## A hunt through crystals of three elements for a given minimum direct gap

The search covers 13 crystals of three elements. The goal is a minimum direct gap of 2.50 eV, within 0.10 eV. One by one, candidates get a PBEsol calculation in ABINIT.

Earlier calculations give the volume per atom of each candidate. The table lists them.

| candidate | structure | volume per atom (Å³) |
|---|---|---|
| RbNaO | P4/nmm | 22.3 |
| LiInO2 | I4_1/amd | 10.9 |
| HfSiO4 | P-4m2 | 9.9 |
| MgBeSe2 | P3m1 | 21.3 |
| Pb2TeS | Pmm2 | 30.5 |
| ZrGeO4 | P4/nbm | 10.2 |
| GaAlN2 | I-42d | 10.9 |
| PbTiO3 | P4mm | 12.6 |
| Ga4SbP3 | P6_3mc | 22.0 |
| YGaN2 | P-4m2 | 14.5 |
| LiNbO3 | Amm2 | 12.3 |
| AlInP2 | P3m1 | 22.8 |
| LaYO3 | P3m1 | 14.6 |

Among crystals of three elements, a larger volume per atom mostly goes with a smaller minimum direct gap, according to earlier results. The search uses this to pick the next candidate.

Pb2TeS comes first. It gives 0.34 eV. Too low. MgBeSe2 has a smaller volume per atom, namely 21.3 Å³, so it comes next. It gives 2.55 eV. This crystal is the one that was sought, and the search stops.